The question is at which biaxial strain in the (001) plane the maximum zone-centre phonon frequency without LO shift of GeSnO4 (Cmmm) reaches 871.2 cm⁻¹, within 3.0 cm⁻¹. We answer it with rigid-ion Morse calculations in LAMMPS 22 Jul 2025. For this question, the choice is limited to 0, +1, +2 and +3 %, since those are the only settings at which runs are possible.

We start at 0 %. This gives 917.3 cm⁻¹.

Starting from an extreme setting, the first result was too high. Settings on that side are exhausted by definition, so we move inward to +1 %. The result there is 894.2 cm⁻¹.

Drawing a straight line through the last two results, the target falls at about +2.0 %. The nearest setting we can use is +2 %. It gives 872.3 cm⁻¹.

This falls inside the tolerance, so no further runs are needed. In total the search took three runs.

All of the runs discussed so far are summarised below, in the order in which they were performed.

| strain (%) | max. phonon at Γ, no LO shift (cm⁻¹) |
|---|---|
| 0 | 917.3 |
| 1 | 894.2 |
| 2 | 872.3 |